Calculations with TASK in GPAW 26.7.0 determine the minimum direct gap of 12 crystals that contain zinc, one at a time, until one comes to 2.450 eV, within 0.100 eV. Before these calculations, all structures had been relaxed with PBE.

The mean atomic mass is already known for each candidate:

| candidate | structure | mean atomic mass (u) |
|---|---|---|
| ZnCdTe2 | P-4m2 | 108 |
| Zn2Hg2Te3Se | Pmm2 | 124 |
| Zn3HgS4 | Cm | 66 |
| ZnSnO3 | R3c | 46 |
| ZnCdSe2 | P-4m2 | 84 |
| ZnCdTeSe | R3m | 96 |
| MgZnSeS | P3m1 | 50 |
| Zn6Te2SeS3 | P3m1 | 69 |
| CdZnS2 | P-4m2 | 60 |
| ZnHgTeSe | R3m | 118 |
| ZnBeS2 | I-42d | 35 |
| ZnCdTeSe | I-4m2 | 96 |

Earlier data on crystals that contain zinc show that the minimum direct gap is mostly smaller where the mean atomic mass is higher. This holds for crystals that contain zinc and directs the search.

1. A first calculation for ZnBeS2 yields 4.421 eV.
2. The result exceeds the target. ZnCdTeSe (R3m), whose mean atomic mass is higher at 96 u, follows and gives 1.132 eV.
3. By a straight line through the two latest results, the target lies near a mean atomic mass of 72 u. The nearest remaining candidate is Zn6Te2SeS3, with 69 u, which gives 1.552 eV.
4. Too low, so the search moves to a lower mean atomic mass. ZnSnO3, with 46 u, gives 2.430 eV.

This crystal satisfies the target, and no further candidates are needed.